# Screening crystals of space group C2/m that contain strontium for a target Young's modulus

Using PET-OMAD-S in UPET, I went through 10 crystals of space group C2/m that contain strontium one at a time to find one with a Young's modulus of 16 GPa, allowing 2 GPa.

The table below lists the volume per atom of each candidate, taken from earlier calculations.

| candidate | volume per atom (Å³) |
|---|---|
| BaSrMg4Sb4 | 30.6 |
| BaSrCd4As4 | 25.9 |
| Sr2ZrHfN4 | 14.1 |
| SrCaMg4Sb4 | 28.6 |
| SrCaCd4As4 | 24.3 |
| Sr2Nb2O7 | 17.6 |
| BaSr3Li4P4 | 22.4 |
| BaSrAl8 | 22.3 |
| Sr | 52.1 |
| Sr3Hf3Al16 | 20.1 |

For crystals of space group C2/m that contain strontium, a larger volume per atom had mostly gone with a lower Young's modulus in earlier results. I chose candidates with that in mind.

I started with SrCaCd4As4, which gave 73 GPa. The result was above the target, so the next candidate needed a larger volume per atom. I chose SrCaMg4Sb4 (28.6 Å³), which gave 64 GPa. A linear estimate from the previous two results put the target at a volume per atom near 51.5 Å³. Next was Sr, whose volume per atom of 52.1 Å³ was the closest left, and it came out at 16 GPa. Since that was close enough to 16 GPa, this crystal was the one sought.